We look for the strain along [11-20] under uniaxial stress that brings the uniaxial stress of Zn2CdS3 (P3m1) to -1.6 GPa, to within 0.2 GPa, calculating with PBE in Quantum ESPRESSO. Only the settings -3, -1.5, +1.5 and +3 % were available for the calculations.

We start at +3 %, which gives 2.0 GPa.

The value so far is too high. Since more stretching needs more tensile stress, the next setting should lie on the side that corrects this, so we try -1.5 %, which gives -1.1 GPa.

The direction was right, the step too small. At -3 %, further on, the result is -2.2 GPa.

Between the neighbouring settings -3 % and -1.5 %, the result passes from one side of -1.6 GPa to the other, yet neither value is within the tolerance. We therefore keep -1.5 %, which gives -1.1 GPa. A straight line through the two results suggests that the target would be met at about -2.2 %.

The runs discussed so far are summarised below in the order in which they were performed.

| strain (%) | uniaxial stress (GPa) |
|---|---|
| 3 | 2.0 |
| -1.5 | -1.1 |
| -3 | -2.2 |